At which biaxial strain in the (001) plane does the density of In2SbAs (P-4m2) reach 5.597 g/cm³, within 0.006 g/cm³? This is answered here by calculations with PET-OMAD-S in UPET. For reference, the available settings are 0, +1, +2 and +3 %, and no others.

A first run is made at 0 %. The result is 5.644 g/cm³.

It is known that stretching a crystal usually lowers its density. With the current value too high, the next setting to try is +1 %, which yields 5.598 g/cm³. That is close enough to the target of 5.597 g/cm³, and the search stops here.